## Choosing the biaxial strain in the (001) plane for a wanted density of NaSb (P4/mmm)

The density of NaSb (P4/mmm) should come to 4.46 g/cm³, within 0.01 g/cm³. Runs with PET-OMat-S in UPET 0.3.1 search for the biaxial strain in the (001) plane that gives it. Runs are possible only at -1, 0, +1 and +2 %.

The first run, at +2 %, gives 4.44 g/cm³.
The value so far is too low. Since stretching a crystal usually lowers its density, the next run uses 0 %, which gives 4.56 g/cm³.
The results at 0 % and +2 % bracket the target. The next run, at +1 %, gives 4.50 g/cm³.
The target of 4.46 g/cm³ falls between the results for +1 % and +2 %, and neither is close enough. The best available is +2 %, with 4.44 g/cm³. Interpolating linearly between the two gives about +1.7 %.